For GaIn3Te2S2 (P3m1), we search for the biaxial strain in the (0001) plane that yields a band gap of 0.877 eV, allowing a deviation of 0.002 eV. Each trial is a calculation with r2SCAN in VASP 6.6.1. It should be kept in mind that the geometries come from a prior relaxation with r2SCAN+D3(BJ). Runs can be made at -0.75, 0, +0.75 and +1.5 %, but not at values in between or beyond these.

At 0 %, the initial run gives a value of 0.872 eV. The result is too low, but a single run leaves the direction open. A second calculation at -0.75 % gives 0.876 eV. This meets the target of 0.877 eV within the tolerance, and so the search is finished.